We seek the share of In replaced by Ga at which In2AsP (Pmn2_1) has a volume per atom of 26.92 Å³, to within 0.30 Å³, and determine it with PBEsol calculations in the unnamed code. Only a discrete set of settings can be examined here, namely 0, 25, 50, 75 and 100 %.

At 25 %, the starting point, the result is 25.28 Å³. That lies below the target, but from one point we cannot yet tell the direction. A second run at 75 % gives 22.61 Å³. Turning round after a step in the wrong direction, we try 0 % and find 26.71 Å³. This lies within the tolerance of the target, so the search ends after three runs.